Which biaxial strain in the (100) plane gives BeCl2 (Ibam) a minimum direct gap of 7.284 eV, allowing 0.007 eV? The answer comes from calculations with r2SCAN+D3(BJ), run in the unnamed plane-wave code. Runs can only be done at -2, -1, 0, +1 and +2 %. Nothing in between is available.

Starting at +1 %, the calculation returns 7.358 eV.

The first value lies above the target. Which way to move is not yet known, so a second run follows at -1 %, with 7.286 eV. That is close enough to the target of 7.284 eV, so the search stops here after two runs.